# Finding the biaxial strain in the (010) plane that gives MgCoO2 (Pmn2_1) a chosen mean nearest-neighbour distance

This example asks at which biaxial strain in the (010) plane the mean nearest-neighbour distance of MgCoO2 (Pmn2_1) equals 1.977 Å, to within 0.001 Å. We answer it by calculations in LAMMPS with rigid-ion Morse. Calculations are available only at the following settings: -1, 0, +1 and +2 %.

At 0 %, the first calculation gives 1.980 Å. The value so far is too high. Since stretching a crystal usually moves its atoms apart, the next setting should lie on the side this indicates, so we try −1 %. It gives 1.977 Å. That is close enough to 1.977 Å, and the search stops after two runs.